### The band gap of crystals that contain oxygen: a search for a target value

There are 12 crystals that contain oxygen to choose from. The aim is a band gap of 3.757 eV, within 0.200 eV. Candidates are calculated one after the other with r2SCAN in GPAW 26.7.0.

Earlier calculations give the formation energy for every candidate. The following table lists them.

| candidate | structure | formation energy (eV/atom) |
|---|---|---|
| CaHClO | P6_3mc | -2.339 |
| AlB5O | C2/m | -0.552 |
| Mg3Zn2CdO6 | P3m1 | -2.128 |
| Sr2I2O | Cmmm | -2.262 |
| Ba3Zr2HfO9 | P4/mmm | -3.609 |
| Hf2TiMoO8 | Pmm2 | -3.111 |
| ZrTi3O8 | Immm | -3.375 |
| IrWO5 | Amm2 | -1.513 |
| Hf2TiGeO8 | P2 | -3.097 |
| HfO2 | P4_2/nmc | -3.752 |
| Mg3SiO | Pm-3m | -1.109 |
| SiGeSnO6 | Cc | -2.133 |

The choice is guided by a trend. For crystals that contain oxygen, those with a higher formation energy mostly show a smaller band gap.

1. The search starts with HfO2, which gives 5.207 eV.
2. The result lies above the target. We therefore turn to a crystal with a higher formation energy: Hf2TiGeO8, at -3.097 eV/atom. Its value is 3.475 eV.
3. On a linear estimate, the target corresponds to a formation energy of about -3.204 eV/atom. The nearest remaining candidate is Hf2TiMoO8, with a formation energy of -3.111 eV/atom. It yields 1.046 eV.
4. The rule of thumb fails for Hf2TiMoO8. Its result lies further from the target. So the formation energy is only a partial guide, and the search continues. To raise the value, we try Ba3Zr2HfO9, with a formation energy of -3.609 eV/atom, which is lower. It returns 3.777 eV.

This is the crystal we were looking for.